At what biaxial strain in the (001) plane is the in-plane stress of TiNbVO6 (Cm) equal to -7.12 GPa, within 0.80 GPa? We answer with PBE runs in VASP 6.6.1. Runs are possible only at -3, -1.5, +1.5 and +3 %.

A first run at +1.5 % yields 4.26 GPa. The value is too high. We know that more stretching needs more tensile stress, so -3 % is the setting to try, and it yields -7.67 GPa. Close enough to -7.12 GPa, within the tolerance. Done.